**Finding the strain along [0001] under uniaxial stress that sets the lattice thermal conductivity at 300 K of ZnBeS2 (R3m)**

Which strain along [0001] under uniaxial stress brings the lattice thermal conductivity at 300 K of ZnBeS2 (R3m) to 26.4 W/(m K) within 0.1 W/(m K)? Runs with PBEsol in VASP 6.6.1 answer this. The search is limited to 0, +0.5, +1 and +1.5 %. Runs at other settings are not possible.

Starting at 0 % yields 27.6 W/(m K).

After a first run at the end of the range that came out too high, only one direction is left. +1 % gives 26.8 W/(m K).

From the last two runs, a straight line hits the target at roughly +1.50 %. At +1.5 %, the closest setting, the result is 26.4 W/(m K).

This lies within the tolerance of the target. The search took three runs.